### Crystals of two elements with a desired minimum direct gap

Which of 9 crystals of two elements has a minimum direct gap of 2.03 eV, within 0.30 eV? We calculate the minimum direct gap one candidate at a time with revPBE in PySCF. The calculations use structures previously relaxed with PBEsol.

For guidance, the mean atomic mass of each candidate is listed:

| candidate | mean atomic mass (u) |
|---|---|
| BaS2 (Cmcm) | 67.15 |
| SiO2 (I-42d) | 20.03 |
| AgCl (wurtzite) | 71.66 |
| K2S3 (Cmc2_1) | 34.88 |
| Sn3N4 (P6_3/m) | 58.88 |
| OsSi (P2_13) | 109.16 |
| SnO2 (P3_221) | 50.24 |
| SiO2 (P6_222) | 20.03 |
| RuSi (P2_13) | 64.58 |

Earlier results show that crystals of two elements with a higher mean atomic mass mostly have a smaller minimum direct gap. The selection follows this trend.

1. The calculation begins with RuSi and yields 0.33 eV.
2. Too low. A lower mean atomic mass is needed, so SnO2 (mean atomic mass 50.24 u) is calculated, giving 2.01 eV.

This crystal fulfils the requirement, and the search is complete after two runs.